This search goes through 12 crystals of space group P2/m that contain palladium to find one with a maximum atomic spin moment of 0.70 μB, within 0.10 μB. The maximum atomic spin moment is calculated for one candidate at a time, using PBEsol in VASP.

From previous calculations, we already know the mean nearest-neighbour distance of every candidate. They are listed below.

```
candidate   mean nearest-neighbour distance (Å)
MnNiPdPt                                 2.6357
Co2AgPd                                  2.6456
FePdTe2Se2                               2.4500
MnFeNi3Pd3                               2.5558
MnPdTe2Se2                               2.5140
CoCuPd2O4                                1.9129
CoNiPd2O4                                1.9132
Co2Ni4PdPt                               2.5335
Co4PdPt2Ru                               2.5816
MnFePd3Pt3                               2.7046
CoNiPdPt                                 2.5932
CoPd2Pt                                  2.6880
```

The choice is guided by a trend seen in earlier results for crystals of space group P2/m that contain palladium: the ones with a larger mean nearest-neighbour distance mostly have a larger maximum atomic spin moment.

Our first calculation is for CoNiPdPt. The result is 1.94 μB.

That is too high. The next candidate, FePdTe2Se2, has a smaller mean nearest-neighbour distance (2.4500 Å) and gives 0.91 μB.

That is too high, so we pick a crystal with a smaller mean nearest-neighbour distance next: CoNiPd2O4, whose mean nearest-neighbour distance is 1.9132 Å. It gives 0.59 μB.

We stopped here without a match. Going by the results so far and the rule we searched with, the crystal we want should have a mean nearest-neighbour distance between 1.9132 Å and 2.4500 Å, but none of the untried candidates falls in that range. The closest we got was CoNiPd2O4, at 0.59 μB.